Using optB86b-vdW in VASP, we will search for the pressure at which the band gap of Ca4SbBr2N (I-4m2) comes to 1.21 eV, allowing a deviation of 0.01 eV. These calculations start from structures that had already been relaxed with PBEsol. In this tutorial, the only settings we can run are 0, 1, 2, 3 and 4 GPa.

At 3 GPa, the first run comes out at 1.24 eV. Too high so far. One run is not enough to tell the direction, so the next calculation is at 1 GPa, giving 1.33 eV. Next, we draw a straight line through the last two points. It meets the target near 3.7 GPa, so we run at 4 GPa, the closest setting, and get 1.21 eV. That is within the tolerance of the target, so the search is finished.